**Identification of a crystal with a specified volume per atom among crystals of space group P-6m2**

For 14 crystals of space group P-6m2, the task is to find one whose volume per atom equals 14.8 Å³ within 0.6 Å³, by calculating the volume per atom of single candidates in GPAW 26.7.0 with LDA. For guidance, the mean atomic mass of every candidate, known in advance, is tabulated below.

| candidate | mean atomic mass (u) |
|---|---|
| Mg3BiAs2P | 66 |
| WTeS | 114 |
| Zn2PH | 41 |
| MgCdSe2 | 74 |
| MgHgSe2 | 96 |
| TaWSe2S2 | 98 |
| Al3InC3 | 33 |
| Mg2PCl | 29 |
| TiAl2Ag | 52 |
| MgZnSe2 | 62 |
| LuZn3As2P | 79 |
| Al6NiCu | 36 |
| Cs2YAsSe | 102 |
| Ti4ZnSnN2 | 50 |

In earlier results for crystals of space group P-6m2, the mean atomic mass and the volume per atom mostly rise together: a higher mean atomic mass goes with a larger volume per atom. This trend is used in selecting the next candidate.

The search begins with Cs2YAsSe, giving 39.4 Å³. As the last result is too high, Al3InC3, with a lower mean atomic mass (33 u), was calculated next and gave 13.2 Å³. A linear estimate from the last two points places the target near a mean atomic mass of 37 u. The closest remaining candidate is Al6NiCu, at 36 u, which yielded 14.5 Å³. The search concludes with Al6NiCu, for which 14.5 Å³ is obtained, within tolerance of the target.